Here we look for a biaxial strain in the (0001) plane that brings the volume per atom of ZrHfTiN3 (P-6m2) to 11.102 Å³. The tolerance is 0.020 Å³. The runs use PBE in VASP. Only a fixed set of settings can be run: -1, -0.5, 0, +0.5 and +1 %.

The first try is at 0 %, and it gives 11.178 Å³.

The last value was too high. Since stretching a crystal usually gives it more volume, the right move is toward -0.5 %. The result there is 11.088 Å³. That is within the tolerance, so the search stops here.